Locating a required band gap among crystals that contain zirconium

The question is which of 11 crystals that contain zirconium has a band gap of 1.3 eV, within 0.1 eV. The band gap is calculated for one candidate at a time with PBE in CP2K 2026.2. The following table gives, for each candidate, the mean nearest-neighbour distance taken from earlier calculations.

\begin{tabular}{lrr}
\hline
candidate & structure & mean nearest-neighbour distance (Å) \\
\hline
Zr3TiO8 & I-42m & 1.995 \\
Zr4Ti3VSi8 & Pm & 2.540 \\
Zr4CoPt3Si4 & Pm & 2.543 \\
ZrIr3 & Cu3Au type & 2.808 \\
Li4ZrPbO6 & C2 & 2.101 \\
ZrCoP & half-Heusler & 2.474 \\
ZrTiGe2 & R-3m & 2.645 \\
Zr2HfTiSi4 & Pm & 2.576 \\
ZrS2 & Pbcn & 2.521 \\
ZrSiGeSnO8 & I-4 & 1.805 \\
Ca3ZrTi2O9 & P4/mmm & 2.116 \\
\hline
\end{tabular}

Among crystals that contain zirconium, earlier results indicate that a larger mean nearest-neighbour distance mostly goes with a smaller band gap. The search uses this as a guide.

For ZrS2, the first candidate, the result is 0.7 eV. This is below the target, so a crystal with a smaller mean nearest-neighbour distance is taken next. The choice is Ca3ZrTi2O9, whose mean nearest-neighbour distance is 2.116 Å, and it gives 1.5 eV. Because the result lies above the target, the choice falls on a crystal with a larger mean nearest-neighbour distance, namely ZrCoP (2.474 Å). The calculated value is 1.3 eV. The crystal thus meets the target of 1.3 eV, and the search concludes.